We wish to determine the biaxial strain in the (001) plane that brings the density of Nb2CrWN4 (Amm2) to 9.719 g/cm³, to within 0.030 g/cm³. The calculations are made in VASP with PBEsol. The calculations can be carried out only at the following settings: -2, -1, 0, +1 and +2 %.

We begin at 0 % and obtain 9.996 g/cm³. The current value is too high. From physics we expect the following: stretching a crystal usually lowers its density. Following this, we continue with +2 % and obtain 9.714 g/cm³. This lies within the tolerance, and we stop the search at this point. An interpolation between the runs suggests that the value of exactly 9.719 g/cm³ corresponds to roughly +1.96 %.